# The volume per atom of SiO2 (P3_221) as a function of biaxial strain in the (0001) plane

The aim is to find the biaxial strain in the (0001) plane at which the volume per atom of SiO2 (P3_221) reaches 13.158 Å³, within 0.030 Å³. This is determined by a series of BKS calculations in LAMMPS 22 Jul 2025. Calculations are available only at the following settings: -1, 0, +1 and +2 %.

Starting at 0 %, one obtains 12.720 Å³. So far the value is too low. It is known that stretching a crystal usually gives it more volume. The search therefore moves to +1 %, and the result is 12.938 Å³. A linear estimate from the last two runs places the target near +2.0 %. The closest setting available is +2 %, which yields 13.160 Å³. The target of 13.158 Å³ is thereby met within the tolerance, and the search stops here.